For InGaZnO4 (R3m), the biaxial strain in the (0001) plane is adjusted until the calculated density lies within 0.02 g/cm³ of 6.06 g/cm³. All runs use SevenNet-l3i5 in SevenNet 0.13.0. Only the settings -2.4, -1.2, 0, +1.2 and +2.4 % can be computed.

At +2.4 % the calculation yields 5.98 g/cm³. It is known that stretching a crystal usually lowers its density. With the present value too low, the next run uses 0 % and gives 6.12 g/cm³. A straight line through the two most recent runs puts the target at roughly +1.0 %. The next run uses +1.2 %, the closest possible setting, and yields 6.05 g/cm³. The deviation from 6.06 g/cm³ is within the tolerance. The search is complete after three runs.